The question here is which of 9 crystals of three elements has a band gap of 1.1 eV, within 0.1 eV. The band gap is calculated with GLLB-SC in GPAW, one candidate at a time. The crystal structures had been relaxed beforehand with r2SCAN. For each candidate, the mean atomic mass is known in advance, as listed here.

| candidate | structure | mean atomic mass (u) |
|---|---|---|
| Bi2Cl5F | I4/mmm | 76.8 |
| Ge2N2O | Cmc2_1 | 37.9 |
| HfTi3O8 | I-42m | 37.5 |
| InBO3 | R-3c | 34.7 |
| Ca2PF | P-3m1 | 32.5 |
| AlGaO3 | R3c | 28.9 |
| Cd6TeSe5 | Cm | 99.7 |
| Sc2TeS2 | Immm | 56.3 |
| GaAl3As4 | Cm | 56.3 |

Earlier results help here. Among crystals of three elements, those whose mean atomic mass is higher mostly have a band gap that is smaller, and this guides the choice.

1. Starting with AlGaO3, we obtain 6.5 eV.
2. Being above the target, this points to a higher mean atomic mass, so we try Cd6TeSe5 at 99.7 u. It yields 1.0 eV.

That settles the search: this crystal is the one that was looked for.